Reaching a target mean nearest-neighbour distance in Ba2ZrTiO6 (P4/mmm) by adjusting the strain along [110] under uniaxial stress

The question is at which strain along [110] under uniaxial stress the mean nearest-neighbour distance of Ba2ZrTiO6 (P4/mmm) reaches 2.1828 Å, within 0.0005 Å. Calculations with r2SCAN in VASP are used to answer it. The accessible settings are limited to -1.6, -0.8, 0, +0.8 and +1.6 %.

The first setting tried is +1.6 %. It gives 2.1867 Å.
Because stretching a crystal usually moves its atoms apart, the search can respond to a value that is too high in a definite way. It continues with 0 %. That run gives 2.1816 Å.
The target lies between the results at 0 % and +1.6 %. The next run is therefore at +0.8 %, between the two. It gives 2.1841 Å.
No available setting meets the target of 2.1828 Å. The results for 0 % and +0.8 % lie on either side of it. 0 % comes closest, at 2.1816 Å. Linear interpolation places the target near +0.38 %.